## Crystals of space group P6_3/mmc: looking for a given density

Using PBE in VASP 6.6.1, we calculate the density of candidates from a set of 13 crystals of space group P6_3/mmc, one at a time, until one lies within 0.400 g/cm³ of 4.929 g/cm³.

For every candidate, the mean atomic mass is known beforehand and listed here.

```
candidate  mean atomic mass (u)
Ni4Cu                        60
Mo2Si5                       47
WC                           98
TlH                         103
Al2Rh                        52
Ga3Tl                       103
CsTlSe2                     124
SrAl2Te3                     87
Hf3C                        137
B2Se                         34
Ca3Ta                        75
CsPbSe3                     115
CaInH3                       32
```

Earlier results for crystals of space group P6_3/mmc show that those with a higher mean atomic mass mostly have a higher density. We use this to guide the choice.

1. We start with Ni4Cu, which gives 8.935 g/cm³.
2. To bring the result down, we choose CaInH3, whose mean atomic mass of 32 u is lower. Its result is 3.724 g/cm³.
3. Fitting a straight line to the last two results gives a mean atomic mass of about 38 u. The best match left is B2Se (34 u), which comes out at 4.675 g/cm³.

Its value is close enough to 4.929 g/cm³, which makes it the crystal we wanted. The search took three runs.